### Effect of strain along [100] under uniaxial stress on the mean nearest-neighbour distance of Hf2CN (C2/m)

The search determines the strain along [100] under uniaxial stress at which the mean nearest-neighbour distance of Hf2CN (C2/m) reaches 2.248 Å to within 0.001 Å, using PBEsol calculations in Quantum ESPRESSO. The computed data cover only the settings -3, -2, -1 and 0 %.

The search starts at -2 %, with 2.241 Å. The result is too low, and because stretching a crystal usually moves its atoms apart, the correction points toward -1 %. The run there gives 2.244 Å. By a straight line through the two latest runs, the target lies at about +0.3 %, so 0 % is next, giving 2.248 Å. This is within the tolerance of the target, and the search ends.